## The mean nearest-neighbour distance of crystals of space group P6_3/mmc and the search for a prescribed value

The aim is to identify, among 14 crystals of space group P6_3/mmc, one with a mean nearest-neighbour distance of 2.03 Å within 0.04 Å. The candidates are calculated one after the other with PBEsol in GPAW. The mean atomic mass of each candidate is already known and is listed in the table below.

\begin{tabular}{lr}
\hline
candidate & mean atomic mass (u) \\
\hline
Fe2Si & 47 \\
BaZrTe3 & 122 \\
Mg2Cu3Si & 45 \\
Pd & 106 \\
RbBiTe2 & 137 \\
LaIr3SiGe & 136 \\
V3Sn & 68 \\
RuB2 & 41 \\
Mg3Au & 67 \\
Hf3Al3C5 & 61 \\
AlC & 19 \\
Nb2Al & 71 \\
Co & 59 \\
TaGe & 127 \\
\hline
\end{tabular}

Among crystals of space group P6_3/mmc, earlier results indicate that the mean nearest-neighbour distance is mostly larger where the mean atomic mass is higher. The candidates are selected with this in mind. For the first candidate, Mg2Cu3Si, the calculation gives 2.56 Å. To lower the result, a crystal with a lower mean atomic mass is required, and AlC, with 19 u, is selected. It gives 2.01 Å. The search is concluded with AlC, whose value of 2.01 Å satisfies the target of 2.03 Å.